For HfO2 (P2_1/c) I look for the pressure at which the band gap comes to 6.12 eV, within 0.03 eV, using HSE06@PBE calculations in GPAW 26.7.0. I should add that the structures themselves were relaxed earlier with PBEsol, not with the method used for these values. The runs I have available cover 0, 3, 6 and 12 GPa and nothing in between.

Starting at 0 GPa, I find 5.89 eV. Since the first run sat at the edge of the range and fell short, I can only move in one direction. I take 3 GPa and obtain 5.97 eV. The linear estimate from the last two runs is about 8.6 GPa. The nearest setting I can use is 6 GPa, and there I obtain 6.11 eV. The result lies within the tolerance of the target, so I am done after three runs.